The biaxial strain in the (001) plane at which the density of states near the Fermi level of Pt3W (I4/mmm) reaches 0.687 states/eV per atom, within 0.006 states/eV per atom, is determined from calculations with PBE in the unnamed plane-wave code. The set of settings for which runs are possible is limited to -2.25, -1.5, -0.75 and 0 %.

The initial run is performed at 0 % and gives 0.716 states/eV per atom. Since the value at the extreme setting used first was too high, the search was continued on the only remaining side, with -1.5 %. A value of 0.646 states/eV per atom was obtained. The straight line through the two latest values crosses the target at roughly -0.62 %. Accordingly, -0.75 % is chosen as the nearest available setting, and 0.685 states/eV per atom is obtained. Since the deviation from 0.687 states/eV per atom is within the tolerance, this setting was accepted and the search was terminated after three runs.